The search covers 11 crystals with the rock-salt structure, with a minimum direct gap of 13.013 eV, within 0.200 eV, as the aim. One candidate at a time is calculated with G0W0@PBE in VASP 6.6.1. The geometries come from an earlier relaxation with PBE.

The table gives the known mean atomic mass of each candidate.

```
candidate  mean atomic mass (u)
LiBr                      43.42
SrO                       51.81
BaS                       84.70
BaTe                     132.47
BaSe                     108.15
SrTe                     107.61
PbSe                     143.09
MgSe                      51.64
LiF                       12.97
CdS                       72.23
AgI                      117.39
```

Among crystals with the rock-salt structure, a higher mean atomic mass has mostly come with a smaller minimum direct gap in earlier results, which guides the selection.

1. First, PbSe is calculated, giving 0.776 eV.
2. This result is too low, so a crystal with a lower mean atomic mass is taken next: LiBr, with a mean atomic mass of 43.42 u. It gives 7.131 eV.
3. The result is too low, which points to a lower mean atomic mass. The next candidate is therefore LiF, with a mean atomic mass of 12.97 u, and it gives 13.142 eV.

This crystal is therefore the one sought, found after three runs.